The task is to find the share of Te replaced by S at which the lattice parameter b of GeSnSb4Te8 (Cm) reaches 4.12 Å, within 0.01 Å. Calculations with LDA in CP2K answer it. The search is limited to 0, 37.5, 50 and 75 %. Runs cannot be made at any other setting.

The search starts at 75 %. The result is 3.97 Å. Run one sat at the edge of the available settings. It came out too low. The remaining candidates all lie on one side. Next is 50 %. Its value is 4.08 Å. A linear estimate from the last two runs points to about 41 %. The closest setting that can be used is 37.5 %. The result there is 4.12 Å. The target is met. The search ends here, after three runs.